### MgCd2SnO4 (P4mm): setting the change in volume per atom by pressure

The question is which pressure brings the change in volume per atom of MgCd2SnO4 (P4mm) to −11.0 %, within 0.5 %. Calculations with PET-MAD-S 1.6 in UPET 0.3.1 answer it. Runs are possible only at 2.5, 5, 7.5 and 10 GPa.

Run one is at 5 GPa. It gives −8.4 %. The result lies above the target. With one point, the trend is unknown. The next run, at 2.5 GPa, gives −4.8 %.

The linear estimate from the last two runs is about 6.8 GPa. The closest setting on offer is 7.5 GPa. The result is −11.3 %. The result lies within the tolerance. No further runs are needed.